Finding the right band gap among crystals of space group Cm

We search 12 crystals of space group Cm for a band gap of 2.827 eV, within 0.060 eV, calculating one candidate after another with vdW-DF as implemented in SIESTA 5.4.2. The geometries were taken from an earlier relaxation carried out with PBEsol. Each candidate's mean atomic mass is known in advance, as the following table shows.

```
candidate	mean atomic mass (u)
AlGa3In2Sb5As	95.8
AlGa2N3	34.7
AlGa3In2Sb6	99.7
AlGa3In2As6	76.3
Ge2Sb2Te3Se2	103.3
ZnGe2SnN4	48.2
In4Te2SeS	103.2
GaInSbAs	95.3
CdGe2SnN4	54.1
SiGeSn2N4	49.3
Si3Ge3SnC	54.1
AlGaIn2P4	56.3
```

The choice is guided by earlier results for crystals of space group Cm: those whose mean atomic mass is higher mostly have a band gap that is smaller.

Our first calculation, for GaInSbAs, yields 0.000 eV.

With the result below the target, we try AlGa2N3, whose mean atomic mass of 34.7 u is lower. Its result is 2.859 eV.

This crystal fits the target of 2.827 eV, which ends the search.